### Finding the pressure that gives HfTiPb2O6 (P4/mmm) a target mean nearest-neighbour distance

Using MACE-MPA-0 in MACE, the pressure was adjusted from run to run to bring the mean nearest-neighbour distance of HfTiPb2O6 (P4/mmm) to 2.1468 Å, within 0.0030 Å. The available settings are limited to 0, 5, 10, 15 and 20 GPa.

The search begins at 0 GPa, which yields 2.1643 Å. The value so far is too high. Since pressure usually brings the atoms closer together, the next run used 10 GPa, which gave 2.1294 Å. From a linear estimate the target should lie at roughly 5.0 GPa. The run is made at 5 GPa, the closest available setting, and returns 2.1460 Å. As this is close enough to the target of 2.1468 Å, no further runs were needed.